Goal: find the strain along [0001] under uniaxial stress at which Si3N4 (P6_3/m) has a maximum zone-centre phonon frequency without LO shift of 1128.1 cm⁻¹ (±2.0 cm⁻¹). All runs used non-SCC DFTB in DFTB+ 25.1. Runs are only available at 0, +0.75, +1.5 and +2.25 %.

First run at 0 %, result 1149.5 cm⁻¹. The value from the first run, at the edge of the available settings, is too high. That leaves one direction only, and +1.5 % gives 1128.7 cm⁻¹. This is within the tolerance, and the search is done.